Of 10 crystals with the wurtzite structure, one is sought whose heat capacity at 300 K is 19.98 J/(K·mol of atoms), within 0.40 J/(K·mol of atoms). Runs use PET-OMAD-S in UPET, one candidate after another.

Each candidate has a known volume per atom from earlier calculations. They are as follows.

```
candidate  volume per atom (Å³)
SnC                      15.944
AlP                      20.481
AlN                      10.466
LiI                      31.769
InP                      25.423
ZnTe                     28.019
BP                       11.556
ZnSe                     22.374
GaN                      11.379
CdSe                     28.156
```

For crystals with the wurtzite structure, earlier results link a larger volume per atom with a higher heat capacity at 300 K in most cases. That trend steers the choice of candidate. Starting with ZnTe, the result is 24.26 J/(K·mol of atoms). Since the value is too high, AlP is chosen for its smaller volume per atom of 20.481 Å³. Its result is 20.76 J/(K·mol of atoms). Above the target, so the search moves to a smaller volume per atom. SnC, with 15.944 Å³, gives 18.63 J/(K·mol of atoms). The search has come to an end with no match for 19.98 J/(K·mol of atoms). Judging by the results and the rule behind the search, the volume per atom ought to be between 15.944 Å³ and 20.481 Å³. None of the untried candidates sits in that band. Of those tried, AlP was nearest, with 20.76 J/(K·mol of atoms).